Target longitudinal speed of sound within crystals that contain tungsten

Using PET-OMat-S in UPET, candidates from 13 crystals that contain tungsten are calculated one after another until one has a longitudinal speed of sound of 6.302 km/s, within 0.070 km/s.

The table gives the known mean atomic mass for every candidate.

| candidate | mean atomic mass (u) |
|---|---|
| Ta4WN5 (P-6m2) | 97.77 |
| NbW2CN2 (Cm) | 83.44 |
| V3Ir4W (Imm2) | 138.19 |
| ZrW2N3 (P-3m1) | 83.49 |
| W2Si3Ge (P2/m) | 87.43 |
| Ti2TaRu4W (P4/mmm) | 108.10 |
| Ti3Al2W3 (R32) | 93.64 |
| ReW3 (P4/mmm) | 184.43 |
| TiCoRuW (P4mm) | 97.93 |
| TaNb2W3 (P1) | 153.05 |
| TaWN (P3m1) | 126.27 |
| Ta2CrWN2 (P4mm) | 104.29 |
| Ta2W4CN5 (Cm) | 98.28 |

Among crystals that contain tungsten, a higher mean atomic mass has mostly gone with a lower longitudinal speed of sound in earlier results, and the choice follows this. For Ti3Al2W3, the first candidate, the result is 5.091 km/s. To bring the value up, NbW2CN2 follows, whose mean atomic mass of 83.44 u is lower. Result: 6.340 km/s. With this result the search is complete: this crystal meets 6.302 km/s.